The biaxial strain in the (001) plane is sought at which the volume per atom of ScIn2Cu3O6 (C2/m) comes to 13.44 Å³ (tolerance 0.03 Å³). Method: PBEsol in VASP. Runs are possible only at -0.8, 0, +0.8 and +1.6 %.

The run at +0.8 % comes out at 13.52 Å³. Because stretching a crystal usually gives it more volume, a value that is too high calls for 0 %. Result: 13.38 Å³. The target 13.44 Å³ lies between the results for 0 % and +0.8 %, but neither is within the tolerance. Closest is 0 %, with 13.38 Å³. A straight line between the two reaches the target at about +0.34 %.